Search for the pressure that yields a specified lattice parameter c in IrO2 (rutile)

Calculations with RPBE, performed in SIESTA, are used to find the pressure that brings the lattice parameter c of IrO2 (rutile) to 3.184 Å within 0.001 Å. The settings accessible to the calculations are restricted to 0, 1.5, 3 and 4.5 GPa.

At 0 GPa, a value of 3.194 Å is obtained.

The last value was found to be too high. This points to the side of 1.5 GPa, because pressure usually shortens the lattice parameters, and a value of 3.191 Å was obtained with that setting.

Assuming a linear dependence between the last two points, the target would be reached at about 5.0 GPa. At 4.5 GPa, the nearest setting available, 3.184 Å is obtained.

The target value, 3.184 Å, is thus reached within the tolerance, and the search was stopped.

All runs described above are listed in the following table in the order in which they were performed.

```
pressure (GPa)	c (Å)
0	3.194
1.5	3.191
4.5	3.184
```